Finding the strain along [11-20] under uniaxial stress at which Sc2O3 (R3m) reaches a chosen transverse strain

Using SIESTA with PBEsol, several runs were made to find the strain along [11-20] under uniaxial stress at which Sc2O3 (R3m) has a transverse strain of -1.0 %, allowing a difference of 0.1 %. No settings other than -2.4, -1.2, +1.2 and +2.4 % can be used in the calculations.

A first run is made at -2.4 %, and it gives 1.0 %. Because a crystal that is stretched in one direction usually shrinks across it, and the value at this point is too high, it makes sense to move to +1.2 %. This run gave -0.5 %. A linear estimate from the last two runs gives about +2.4 %. The next run is therefore made at +2.4 %, the nearest available setting, and gives -1.0 %. Since this lies within the tolerance, no further runs are needed.